In this protocol the biaxial strain in the (010) plane is varied until the mean nearest-neighbour distance of Ta2O5 (Cmmm), calculated with PET-MAD-S 1.6 in UPET, matches 1.96 Å within 0.01 Å. Within the present set of calculations, the setting can take only the values -1.2, 0, +1.2 and +2.4 %, and values in between are not accessible.

Starting at 0 %, we obtain 1.93 Å. As the current result is too low and stretching a crystal usually moves its atoms apart, the search continues on the side this indicates, with +2.4 %. That run gives 1.96 Å. That is close enough to the target, so the search stops at this point, having taken two runs.